Finding a crystal with the right Young's modulus among crystals of space group P3m1 that contain tellurium

The task is to pick, from 10 crystals of space group P3m1 that contain tellurium, the one whose Young's modulus is 23.51 GPa within 0.70 GPa. We work through the candidates one by one, using MACE-MPA-0+D3(BJ) in MACE. Before we start, it helps to look at the mean nearest-neighbour distance of each candidate, which is known from earlier calculations.

```
candidate      mean nearest-neighbour distance (Å)
Zn3Hg3Te5S                                    2.65
AlIn7Te2Se3S3                                 2.63
In2TeSe                                       2.75
AlAgTe2                                       2.74
Al2TeSe                                       2.54
Al8Te3Se3S2                                   2.49
Ga2TeSe                                       2.50
Ga3InTeSe3                                    2.54
GaIn3Te2SeS                                   2.66
ZnCd2Te2S                                     2.64
```

A useful pattern from earlier results: among crystals of space group P3m1 that contain tellurium, a larger mean nearest-neighbour distance mostly comes with a lower Young's modulus. We will use this as a guide.

We start with Al8Te3Se3S2. The calculation gives 36.79 GPa. Too high. The next candidate should have a larger mean nearest-neighbour distance, so we take GaIn3Te2SeS, at 2.66 Å, and get 29.78 GPa. To bring the value down toward the target, we try AlAgTe2, with a larger mean nearest-neighbour distance of 2.74 Å. The result is 23.80 GPa. The search ends with AlAgTe2, at 23.80 GPa. That meets the target, and it needed three runs.